The task is to find the pressure that brings the minimum direct gap of WMoSe2S2 (R3m) to 1.421 eV, within 0.010 eV, with GFN1-xTB calculations in tblite 0.8.0. Runs could be performed at 0, 1, 2 and 3 GPa and at no other settings.

Starting at 0 GPa, the result is 1.293 eV. The value from the first run, made at an extreme setting, lies below the target. With the search thus confined to one side, 1 GPa follows and gives 1.366 eV.

By a linear estimate from the last two runs, the target lies at about 1.8 GPa. The nearest setting, 2 GPa, yields 1.427 eV. This is close enough to the target, and three runs suffice.